### Finding the pressure for a set Debye temperature in NiSi2 (fluorite)

Runs with PET-OMAD-S in UPET determine the pressure at which NiSi2 (fluorite) has a Debye temperature of 452 K, within 2 K. Runs are possible at 0, 4, 8, 12 and 16 GPa only.

The first run, at 4 GPa, gives 475 K. The value is too high, and a single run gives no direction, so the next run uses 12 GPa. It yields 487 K. Reversing direction, the search tries 0 GPa, which yields 453 K. This lies within the tolerance, so the search stops here.

The table below lists every run described above, in the order of execution.

| pressure (GPa) | elastic Debye temperature (K) |
|---|---|
| 4 | 475 |
| 12 | 487 |
| 0 | 453 |